# Search among crystals of space group Imm2 that contain oxygen by density of states near the Fermi level

Calculations with LDA in VASP 6.6.1 are made, candidate by candidate, to find which of 9 crystals of space group Imm2 that contain oxygen reaches a density of states near the Fermi level of 0.659 states/eV per atom within 0.020 states/eV per atom.

The mean nearest-neighbour distance of each candidate is known from earlier calculations and is listed below.

| candidate | mean nearest-neighbour distance (Å) |
|---|---|
| CsLuFeO3 | 2.053 |
| SrCuPbO3 | 2.106 |
| CsLuCuO3 | 2.077 |
| SrCaRu2O6 | 2.028 |
| SrCdCuO3 | 2.043 |
| KAlRu2O6 | 1.902 |
| BaSrCuO3 | 2.127 |
| SrCaCuO3 | 2.057 |
| SrCaTa2O6 | 2.095 |

Earlier results for crystals of space group Imm2 that contain oxygen show that those with a larger mean nearest-neighbour distance mostly have a lower density of states near the Fermi level. For crystals of space group Imm2 that contain oxygen, this is used to guide the choice.

1. The density of states near the Fermi level of CsLuFeO3, taken first, comes out as 0.605 states/eV per atom.
2. A smaller mean nearest-neighbour distance is sought because the last value is too low. The candidate SrCdCuO3 (2.043 Å) is taken and gives 0.123 states/eV per atom.
3. Contrary to the rule of thumb, the value for SrCdCuO3 lies further from the target. The mean nearest-neighbour distance is therefore not the only factor, and the search goes on. With the result too low, KAlRu2O6 is calculated next, as its mean nearest-neighbour distance of 1.902 Å is smaller. The value obtained is 0.654 states/eV per atom.

This crystal is therefore the one sought, and the search ends after three runs.